### InCu2Ag3 (P-6m2): the biaxial strain in the (0001) plane that gives the wanted volume per atom

Calculations with PBE in VASP 6.6.1 are used to find the biaxial strain in the (0001) plane at which InCu2Ag3 (P-6m2) has a volume per atom of 17.60 Å³, to within 0.05 Å³. No settings other than -1.5, 0, +1.5 and +3 % were considered in the runs.

Starting at 0 %, a value of 17.02 Å³ is obtained.

The result is too low, and stretching a crystal usually gives it more volume. The next setting is therefore +3 %, for which 17.62 Å³ is obtained.

The target of 17.60 Å³ is met within the tolerance, and the search is stopped.